At which strain along [11-20] under uniaxial stress does MgCd2Te3 (P3m1) attain a mean nearest-neighbour distance of 2.8477 Å, within 0.0002 Å? MACE-MPA-0 calculations in MACE 0.3.16 address this. Runs are available at -2.4, -1.2, 0, +1.2 and +2.4 % and at no intermediate values.

Starting from 0 %, the result is 2.8472 Å.

Physical reasoning sets the next step: stretching a crystal usually moves its atoms apart. As the value is too low, the search continues at +2.4 % and obtains 2.8487 Å.

The linear estimate from the last two runs is about +0.8 %. At +1.2 %, nearest to it, the result is 2.8481 Å.

No setting meets the tolerance. The target of 2.8477 Å lies between the results for the neighbouring settings 0 % and +1.2 %, yet neither is close enough. The closest is +1.2 %, with 2.8481 Å. A straight line between the two results reaches the target at about +0.7 %.

The complete sequence of calculations is summarized in the following table, in order of execution.

| strain (%) | mean nearest-neighbour distance (Å) |
|---|---|
| 0 | 2.8472 |
| 2.4 | 2.8487 |
| 1.2 | 2.8481 |